Out of 13 crystals that contain titanium, which has a formation energy of −1.684 eV/atom, within 0.100 eV/atom? I computed candidates one after another with PBEsol in Quantum ESPRESSO.

The volume per atom of every candidate is already known from previous calculations:

| candidate | structure | volume per atom (Å³) |
|---|---|---|
| Ti3InN4 | Pm-3m | 10.17 |
| TiNi3 | P6_3/mmc | 11.25 |
| TiAl2Co3 | P-3m1 | 11.68 |
| Ti4FeCuIr2 | R-3m | 13.97 |
| CaTi2GeO6 | Fm-3m | 11.34 |
| TiCo6Ge6 | P6/mmm | 12.44 |
| Ti2SiSnO8 | Pmmm | 10.26 |
| TiV3W8 | P-4m2 | 16.38 |
| TiCoSi | Pnma | 12.62 |
| TiCu | P3m1 | 13.93 |
| TiO2 | fluorite | 9.10 |
| HfTiVN3 | P-3m1 | 9.73 |
| Hf2TiTaSi4 | Pmmm | 15.90 |

For crystals that contain titanium, previous calculations show volume per atom and formation energy mostly rising together: a larger volume per atom, a higher formation energy. The choice follows from that.

The first candidate is Ti3InN4, with a formation energy of −1.179 eV/atom. Too high. A smaller volume per atom should help, so TiO2 (9.10 Å³) comes next and yields −2.898 eV/atom. A linear estimate from the last two points gives a volume per atom of about 9.86 Å³. HfTiVN3 (9.73 Å³) is nearest and gives −1.663 eV/atom. It matches −1.684 eV/atom, which ends the search after three runs.